### Ni7Pd (Pmmm): choosing the biaxial strain in the (001) plane to reach a given density

At what biaxial strain in the (001) plane does the density of Ni7Pd (Pmmm) come to 9.411 g/cm³, within 0.010 g/cm³? Calculations with MEAM in LAMMPS provide the answer. Only a fixed set of settings could be run, namely -0.75, 0, +0.75 and +1.5 %.

At 0 %, the first calculation yielded 9.337 g/cm³. The last result was too low, and because stretching a crystal usually lowers its density, the following run used −0.75 %. It returned 9.413 g/cm³. This falls within the tolerance, and the search was complete.